### Selecting one of the crystals that contain scandium by its transverse speed of sound

We looked for a crystal with a transverse speed of sound of 3.5 km/s, within 0.1 km/s, among 14 crystals that contain scandium. Each candidate was calculated in turn with LDA in Quantum ESPRESSO.

The values of the mean atomic mass, known in advance for each candidate, are collected below.

\begin{tabular}{lr}
\hline
candidate & mean atomic mass (u) \\
\hline
Sc4CuAg3 (Im-3m) & 70.87 \\
ScPt (CsCl type) & 120.02 \\
ScInO3 (R3c) & 41.55 \\
ScAlCu2 (Heusler) & 49.76 \\
ScZr2B6 (R-3m) & 32.47 \\
ScInN2 (R-3m) & 46.95 \\
YSc2InN4 (Pmm2) & 43.71 \\
ScCuSn (half-Heusler) & 75.74 \\
BaScO2F (P4/mmm) & 46.66 \\
ScInN2 (C2/m) & 46.95 \\
YScGaInN4 (P2/m) & 46.80 \\
ScPb3S4 (Pm-3m) & 99.35 \\
YSc2AlN4 (P2/m) & 32.73 \\
ScPt2 (cubic Laves) & 145.04 \\
\hline
\end{tabular}

Earlier results for crystals that contain scandium had shown that those with a higher mean atomic mass mostly had a lower transverse speed of sound, and this guided the choice. For BaScO2F, the first candidate, the transverse speed of sound was 3.9 km/s. Since the result was too high, the search moved to ScAlCu2, a crystal with a higher mean atomic mass of 49.76 u. Its value was 3.1 km/s. This was too low, so a crystal with a lower mean atomic mass was taken next: YScGaInN4, whose mean atomic mass was 46.80 u. It gave 3.5 km/s. This crystal was therefore the one sought, and the search ended after three runs.